**Searching crystals that contain selenium for one with the wanted minimum direct gap**

Among 12 crystals that contain selenium, the aim was to find one whose minimum direct gap is 0.53 eV, give or take 0.06 eV. Each candidate was calculated in turn with PBE, using SIESTA. These calculations start from structures relaxed earlier with PBEsol.

We already have the mean atomic mass for all of them, as listed here.

```
candidate   structure  mean atomic mass (u)
MgSc4CdSe8      F-43m                 67.74
MgAl2Se2S2     I4_1md                 42.90
In2CdSe4         Aem2                 93.99
FePdAs2Se2       P2_1                 78.34
GaAgSe2         I-42d                 83.88
Pb3TeSe2       P2_1/m                151.19
Ga2Se3             Cc                 75.27
InSe             Pnnm                 96.90
Li3AgSe2         Cmme                 47.77
Mg4TeSe3           Cm                 57.72
ZrCu2PbSe4         Pm                 92.67
VAlSe4            I-4                 65.63
```

I chose candidates with one trend in mind: in earlier results for crystals that contain selenium, those with a higher mean atomic mass tend to have a smaller minimum direct gap.

1. Mg4TeSe3 was calculated first and gave a minimum direct gap of 2.16 eV.
2. Too high, so I moved to a crystal with a higher mean atomic mass, namely Pb3TeSe2 (151.19 u), which gave 0.51 eV.

So this is the crystal in question, and the search ended after two runs.